### Finding the right share of O replaced by S for a chosen shear modulus in Na4SiGeO6 (Cm)

The task is to find the share of O replaced by S at which Na4SiGeO6 (Cm) has a shear modulus of 21.1 GPa, within 0.6 GPa, using SevenNet-l3i5 calculations in SevenNet 0.13.0. Not every setting is open to calculation. Runs can be carried out at 16.7, 66.7, 83.3 and 100 % only.

A first calculation is made at 66.7 %. It returns 13.6 GPa.
Too low, then. To learn which way the value moves, a second calculation at 16.7 % follows, and it yields 21.5 GPa.
With that, the target of 21.1 GPa is met within the tolerance after two runs.